Which of these 11 crystals of space group P-3m1 comes to a volume per atom of 22.480 Å³, within 0.200 Å³? Each is calculated in turn with PBE+D3(BJ) using VASP 6.6.1. The mean atomic mass of each candidate is already known and listed below.

```
candidate  mean atomic mass (u)
HfMoSe4                    98.4
CaH2O2                     14.8
ZrHfSe2S2                  82.0
In3Ag                     113.1
TaWS4                      82.2
Ti2TeSe3                   76.7
ZrSn2S6                    57.9
Zn2Ga2Se5                  73.9
Ga2SeS2                    56.5
Mg3H4Se5                   39.3
CaB2I8                     97.9
```

Previous work on crystals of space group P-3m1 shows that their mean atomic masses and volumes per atom mostly increase together, which guides the selection.

For Mg3H4Se5, calculated first, the result is 18.023 Å³.

Too low. The next candidate should have a higher mean atomic mass, so we take Ga2SeS2 (56.5 u). Its result is 22.425 Å³.

With a value this close to the target of 22.480 Å³, this crystal is the answer, found after two runs.